For AlGa3Bi2As2 (Cm), we look for the thickness of a film with (010) faces that brings the ionisation energy to 4.65 eV, allowing a deviation of 0.02 eV, and we do so by running PBE calculations in GPAW 26.7.0. The calculations, however, can be carried out only at 4.3, 6.5, 8.6 and 10.8 Å, so any answer has to come from among these settings.

At 8.6 Å, the first calculation gives a value of 4.56 eV. The value is below the target, but from one run alone we cannot tell in which direction to go. A second run at 6.5 Å gives 4.64 eV. This meets the target of 4.65 eV within the tolerance, which brings the search to an end.